Among 12 crystals that contain tungsten, one with a density of states near the Fermi level of 0.449 states/eV per atom is sought, within 0.020 states/eV per atom. The candidates are calculated one by one with rev-vdW-DF2 in CP2K. The table below gives the known mean atomic mass of every candidate.

| candidate | structure | mean atomic mass (u) |
|---|---|---|
| ZrVW | Imma | 109 |
| WP2 | C2/m | 82 |
| WSiGe | I4mm | 95 |
| ReWTeS3 | P3m1 | 99 |
| WSnTe4 | P2/m | 135 |
| AgW3 | P2/m | 165 |
| WAs2 | I4/mcm | 111 |
| TiWMoSi6 | Fmm2 | 55 |
| Ta2WCN2 | Amm2 | 98 |
| Al2W3Mo3 | R32 | 112 |
| Ti2V2WC5 | R-3m | 44 |
| WN | P6_3/mmc | 99 |

Earlier results for crystals that contain tungsten show a trend. Those with a higher mean atomic mass mostly have a higher density of states near the Fermi level. This trend guides the choice of candidates.

For Ta2WCN2, the first candidate, the density of states near the Fermi level is 0.134 states/eV per atom.

The last result is too low. A higher mean atomic mass should help, so WSnTe4 (135 u) is calculated. It gives 0.511 states/eV per atom.

The value is too high. The next crystal, Al2W3Mo3, has a lower mean atomic mass of 112 u. The result is 0.452 states/eV per atom.

The result is within the tolerance of the target. This crystal is the answer, found after three runs.